We search 10 crystals of space group Pm-3n for a lattice parameter a of 5.194 Å, allowing a tolerance of 0.010 Å. Each candidate is treated individually with UPET at the PET-OMat-S level.

Known values of mean atomic mass for the candidates are given below.

```
candidate  mean atomic mass (u)
TaGe3                     99.71
AlMo3                     78.71
Nb3Os                    117.24
Ti3Ge                     54.06
Ta3Ga                    153.14
Nb3Si                     76.70
NbGe3                     77.70
VGe3                      67.21
Mn3Ga                     58.63
Cr3Pb                     90.80
```

Among crystals of space group Pm-3n, previous calculations indicate that a higher mean atomic mass generally accompanies a larger lattice parameter a, and the selection is made accordingly.

The initial candidate, Ti3Ge, returns a lattice parameter a of 5.045 Å. The result being too low, the search proceeds to Nb3Si, whose mean atomic mass of 76.70 u is higher. It returns 5.127 Å. The linear estimate based on the preceding two results gives a mean atomic mass of roughly 95.20 u. We therefore calculate Cr3Pb (90.80 u), the closest remaining candidate, and obtain 4.831 Å. Contrary to the rule of thumb, Cr3Pb moved the result away from the target. Evidently the mean atomic mass does not account for everything, and the search goes on. With the result too low, Ta3Ga is selected for its higher mean atomic mass (153.14 u). Its calculated value is 5.198 Å. With this result, the desired crystal has been found after four runs in total.